**The biaxial strain in the (0001) plane at which AlN (wurtzite) reaches a target volume per atom**

We look for the biaxial strain in the (0001) plane at which the volume per atom of AlN (wurtzite) reaches 10.62 Å³ within 0.02 Å³, and answer this with PBEsol calculations in the unnamed code. Only the settings 0, +1.2, +2.4 and +3.6 % are open to calculation.

A first calculation at 0 % gives 10.46 Å³.
The current result is too low. It is known that stretching a crystal usually gives it more volume. The search accordingly steps to +2.4 %, where the value becomes 10.80 Å³.
Drawing a straight line through the last two results, we expect the target at about +1.1 %. The nearest setting, +1.2 %, yields 10.63 Å³.
The result meets the target within the tolerance, and the search stops after three runs.

All runs discussed above appear below, listed in the order in which they ran.

| strain (%) | volume per atom (Å³) |
|---|---|
| 0 | 10.46 |
| 2.4 | 10.80 |
| 1.2 | 10.63 |